Locating a wanted maximum gap near the Fermi level among cadmium-doped crystals

For 10 cadmium-doped crystals I look for a maximum gap near the Fermi level of 1.417 eV, allowing 0.100 eV. The maximum gap near the Fermi level is calculated in the unnamed plane-wave code with r2SCAN, one candidate after another.

For each candidate, the table gives its distance to the site's neighbours from earlier calculations.

```
candidate	crystal structure	defect	mean distance to neighbours (Å)
KZn2BBr2O3	R32	Cd-doped, cell of 63 atoms	2.167
ZnCu2GeS4	I-42m	Cd-doped, cell of 40 atoms	2.524
NbAu3Te4	P-43m	Cd-doped, cell of 32 atoms	2.797
AlGa4InP6	R3	Cd-doped, cell of 24 atoms	2.519
SiO2	P4_12_12	Cd-doped, cell of 24 atoms	2.107
Al3Ga4As7	R3m	Cd-doped, cell of 42 atoms	2.598
ZnGa2O4	spinel	Cd-doped, cell of 56 atoms	2.113
Ga3InAs4	P-43m	Cd-doped, cell of 32 atoms	2.610
CuBSe2	I-42d	Cd-doped, cell of 40 atoms	2.582
InP	wurtzite	Cd-doped, cell of 36 atoms	2.559
```

Earlier results for cadmium-doped crystals show that those with a larger distance to the site's neighbours mostly have a smaller maximum gap near the Fermi level, and I use this to guide the choice.

Beginning with Cd-doped ZnGa2O4, I get 3.091 eV. That is too high, so I turn to a crystal with a larger distance to the site's neighbours: Cd-doped AlGa4InP6, whose distance to the site's neighbours is 2.519 Å. It gives 1.472 eV. This is the crystal I was looking for.